### Tuning the density of Ti5TlS8 (C2/m) through the biaxial strain in the (001) plane

For Ti5TlS8 (C2/m), the goal is a density of 4.685 g/cm³, with a tolerance of 0.010 g/cm³. The setting to vary is the biaxial strain in the (001) plane, and each run is a PBEsol calculation in VASP. The available runs cover -2.4, -1.2, 0, +1.2 and +2.4 % and nothing in between.

The first run, at 0 %, gives 4.655 g/cm³. The value so far is too low. Since stretching a crystal usually lowers its density, the next setting to try is -1.2 %, which gives 4.723 g/cm³. The search ends without a match. The target, 4.685 g/cm³, falls between the results for -1.2 % and 0 %, two adjacent settings, yet both miss it by more than the tolerance. The nearest result is 4.655 g/cm³, from 0 %. Drawing a straight line between the two results puts the target at roughly -0.5 %.